Searching among films with (10-10) faces for a prescribed surface energy

The surface energy is to be calculated, candidate by candidate, for 12 films with (10-10) faces until one matches 2.960 J/m² within 0.100 J/m². All runs use PET-OMAD-S in UPET. The candidates and their mean nearest-neighbour distance, as obtained in earlier calculations, are:

```
candidate        crystal structure    film  mean nearest-neighbour distance (Å)
LiAuSn2(10-10)               P-3m1  14.9 Å                                2.697
ZnSe(10-10)               wurtzite   3.4 Å                                2.363
Sn3Te2Se(10-10)              P-3m1   3.8 Å                                2.836
Pd2Ge(10-10)                 P-62m   5.8 Å                                2.486
ZnO(10-10)                wurtzite  11.4 Å                                1.917
ZrTiN2(10-10)                 R-3m   5.4 Å                                1.988
Zr2HfN3(10-10)               P-3m1   5.5 Å                                2.085
HfNbAlC(10-10)               P-3m1   8.3 Å                                2.310
ZrTa2N3(10-10)               P-62m  13.7 Å                                2.084
ZrTe(10-10)              NiAs type   9.6 Å                                2.815
PtTeSe(10-10)                P-3m1  13.6 Å                                2.577
PtSb2(10-10)                 P-3m1  10.4 Å                                2.625
```

Guided by earlier results for films with (10-10) faces, in which the surface energy is mostly lower where the mean nearest-neighbour distance is larger, the search proceeds accordingly. The first candidate is ZrTe(10-10), with a surface energy of 0.750 J/m². The result falls short of the target. We turn to Zr2HfN3(10-10), whose mean nearest-neighbour distance is smaller at 2.085 Å, and obtain 2.853 J/m². Drawing a straight line through the last two results suggests a mean nearest-neighbour distance near 2.048 Å. The nearest remaining candidate is ZrTa2N3(10-10) (2.084 Å), giving 2.950 J/m². After three runs, this crystal is identified as the one sought.